It was to be determined at which thickness of a film with (110) faces the minimum direct gap of CdS (zinc blende) comes to 3.053 eV within 0.040 eV. Calculations were performed with VASP at the HSEsol level. Prior to these calculations, the structures were relaxed with PBE. Calculations can be performed only at the following settings: 4.1, 8.3, 12.4 and 16.5 Å.

At 16.5 Å, a value of 2.240 eV was obtained in the first run. A value below the target was obtained in the first run, which used a setting at one end of the range. The search is therefore continued on the one remaining side, with 8.3 Å. The result is 2.563 eV.

As the last step fell short in the correct direction, the next run was performed at 4.1 Å. It gave 3.042 eV. The tolerance is met, and the search is concluded with three runs in total.